The question is which of 9 crystals that contain magnesium has a minimum direct gap of 1.309 eV, within 0.100 eV. The minimum direct gap is calculated for one candidate at a time, with G0W0@PBE in ABINIT 10.8.3. The geometries come from an earlier relaxation with r2SCAN, a separate method.

The mean atomic mass of all candidates is already available. It is listed below.

| candidate | structure | mean atomic mass (u) |
|---|---|---|
| CsMgBi | P4/nmm | 122.06 |
| MgSe | wurtzite | 51.64 |
| KMgP | P4/nmm | 31.46 |
| NaMgSb | P4/nmm | 56.35 |
| MgCdSeS | Pmm2 | 61.94 |
| KMgSb | P4/nmm | 61.72 |
| MgS | wurtzite | 28.18 |
| CaMg2Bi2 | P-3m1 | 101.33 |
| Mg3Sb2 | P-3m1 | 63.29 |

Within crystals that contain magnesium, crystals with a higher mean atomic mass mostly show a smaller minimum direct gap. This comes from earlier results. It guides which candidate we try.

The first candidate is CaMg2Bi2. Its minimum direct gap comes out at 1.079 eV. The result is too low. The search moves to a lower mean atomic mass. The next candidate is MgCdSeS, at 61.94 u. It yields 2.735 eV. This result is too high. A crystal with a higher mean atomic mass is tried next. That is Mg3Sb2, with a mean atomic mass of 63.29 u. It gives 1.689 eV. The search ends here without a match. The results so far, together with the rule that guided the search, place the wanted mean atomic mass between 63.29 u and 101.33 u. None of the untried candidates has a mean atomic mass in that range. The closest result was that of CaMg2Bi2, at 1.079 eV.